Finding a crystal with a chosen effective electron mass among crystals that contain aluminium

This search covers 13 crystals that contain aluminium. The target is an effective electron mass of 0.398 mₑ, within 0.020 mₑ, calculated with r2SCAN in the unnamed code for one candidate at a time.

Earlier calculations give the band gap of each candidate, listed below.

```
candidate    structure  band gap (eV)
Al2GaInSbP3         P1            1.1
AlGa2Sb3         I-4m2            0.8
Al3GaInSb5         R3m            0.5
Al3AgAs2Te2      P-4m2            1.2
ZnAlSbSe           R3m            0.6
BaTaAlPbO6       F-43m            3.9
Al2GaIn2As5        R3m            0.6
ZrAl2O5           Cmcm            5.3
MgHfAl2O6          R32            4.5
Al5SbAsP3          R3m            0.4
YSc2AlN4           R3m            0.6
YScAl2In4N8       Fmm2            1.1
NaMg2AlTe4       I-42m            2.9
```

Among crystals that contain aluminium, a larger band gap has in earlier results mostly gone with a larger effective electron mass. The search makes use of this.

The search begins with Al2GaIn2As5. Its effective electron mass is calculated as 0.065 mₑ. The result falls short of the target, so the search turns to a larger band gap. With Al3AgAs2Te2, whose band gap is 1.2 eV, the value is 0.385 mₑ. This matches the target of 0.398 mₑ within the tolerance, so the search is complete.